Runs with r2SCAN in the unnamed plane-wave code search for the pressure that brings the lattice parameter c of Ru (hcp) to 4.236 Å, within 0.003 Å. Runs are possible only at 0, 4, 8, 12 and 16 GPa.

A first calculation at 0 GPa returns 4.265 Å. Current value: too high. It is known that pressure usually shortens the lattice parameters. Accordingly, 4 GPa comes next and gives 4.250 Å. Drawing a straight line through the last two results puts the target at about 7.7 GPa. The run at 8 GPa, the nearest setting, gives 4.236 Å. Here the search ends, since the result is within the tolerance.

All runs described above are listed below in the order they were made.

```
pressure (GPa),c (Å)
0,4.265
4,4.250
8,4.236
```